Using the unnamed code with PBEsol, we determined which shear strain ε_xy brings the energy above the undeformed crystal of BAs (zinc blende) to 0.7 meV/atom, allowing a deviation of 0.2 meV/atom. Runs are available at +0.29, +0.57, +0.86, +1.14, +1.71 and +2 % and at no other settings.

The initial setting of +0.29 % results in 0.2 meV/atom.

Because the energy rises as the crystal is deformed further, a result that is too low points towards +0.86 %. The calculation at that setting gives 1.9 meV/atom.

The results at +0.29 % and +0.86 % enclose the target. A run at the intermediate setting +0.57 % gives 0.8 meV/atom.

This meets the target within the tolerance, and the search is therefore complete.